Which of 14 crystals that contain samarium had a maximum atomic spin moment of 5.515 μB, within 0.020 μB? To find out, we calculated the maximum atomic spin moment of one candidate at a time, using PBEsol in VASP.

Before starting, we collected the density of states near the Fermi level of every candidate from earlier calculations, as shown in the following table.

| candidate | structure | DOS within 0.2 eV of the Fermi level (states/eV per atom) |
|---|---|---|
| SmTi2AlN | P4/mmm | 1.9 |
| RbSmS2 | R-3m | 2.0 |
| SmAsSe | P4/nmm | 2.8 |
| LaSm | CsCl type | 5.3 |
| SmCoAsF | P4/nmm | 2.4 |
| LaSm | R-3m | 4.6 |
| SmCd | CsCl type | 4.4 |
| RbSmTe2 | R-3m | 2.2 |
| SmBiTe | P4/nmm | 3.3 |
| SmFe2Pb2 | I4/mmm | 2.4 |
| Sm2SbO2 | I4/mmm | 3.3 |
| LaSm | P4/mmm | 4.6 |
| LiSmO2 | P6_3/mmc | 1.4 |
| SmGd2AlN | P4/mmm | 2.0 |

We used a trend seen in earlier results for crystals that contain samarium: those with a higher density of states near the Fermi level mostly had a larger maximum atomic spin moment. This guided which candidate we picked.

The search started with SmTi2AlN. The calculation gave 5.276 μB.

Since the value was too low, the next candidate needed a higher density of states near the Fermi level. We took SmCoAsF (2.4 states/eV per atom), which gave 5.424 μB.

A straight line through the last two results put the target at a density of states near the Fermi level of about 2.7 states/eV per atom. Of the candidates left, SmAsSe came nearest (2.8 states/eV per atom), and it gave 5.196 μB.

The calculation for SmAsSe moved away from the target. This went against the rule of thumb, so the density of states near the Fermi level did not tell the whole story. The search continued. We were below the target. Following the rule of thumb, we tried SmBiTe, whose density of states near the Fermi level of 3.3 states/eV per atom is higher. The result was 5.365 μB.

This was too low, so next we chose a crystal with a higher density of states near the Fermi level: SmCd, whose density of states near the Fermi level is 4.4 states/eV per atom. It gave 5.506 μB.

That was close enough, and we had found the crystal we were after.